At which share of Al replaced by Ga does the lattice parameter a of MgAl2O4 (R3m) reach 5.8323 Å, within 0.0100 Å? Calculations with r2SCAN in the unnamed plane-wave code answer this. The choice is limited to 0, 25, 50, 75 and 100 %, since runs are possible only there.

A first run at 50 % yields 5.7740 Å. The result lies below the target, and one run cannot tell which way to move. Trying 100 % gives 5.8796 Å.

By a straight line through the last two points the target lies at about 78 %. The run at 75 %, nearest to it, gives 5.8261 Å. The search therefore ends, since the result is within the tolerance.